### Screening of crystals that contain aluminium for a target minimum direct gap

Calculations with AM05 in VASP are used to find, among 11 crystals that contain aluminium, a crystal whose minimum direct gap equals 0.7 eV to within 0.1 eV. Only one candidate is calculated at a time. The formation energy of each candidate, known from earlier calculations, is listed in the following table.

```
candidate           formation energy (eV/atom)
AlGaSe3 (Cm)                            -0.600
Al3GaAs2P2 (R3m)                        -0.435
Al2Ga2InAs5 (Imm2)                      -0.321
AlGaInP3 (P3m1)                         -0.357
Al2AsP (P-4m2)                          -0.459
GaAlAs2 (P3m1)                          -0.355
Na2AlGaS4 (I-4)                         -1.025
AlGaAu2S4 (I-4)                         -0.419
YAl2InN4 (Cm)                           -0.876
AlGa4Sb5 (I-4m2)                        -0.122
Al2GaSb2As (P3m1)                       -0.162
```

For crystals that contain aluminium, a higher formation energy has been found in earlier results to go mostly with a smaller minimum direct gap, and the selection was guided accordingly.

The search is started with YAl2InN4, which gives 2.0 eV. With the result above the target, Al2AsP is selected next for its higher formation energy of -0.459 eV/atom. This yields 1.4 eV. Since the value is too high, the search moves to a higher formation energy. For Al2GaSb2As, with -0.162 eV/atom, 0.4 eV is obtained. A straight line through the last two results places the target at a formation energy of about -0.251 eV/atom. Of the remaining candidates, Al2Ga2InAs5 (-0.321 eV/atom) comes closest and gives 0.7 eV. As this value lies within the tolerance of the target, the search among the crystals was concluded with this candidate.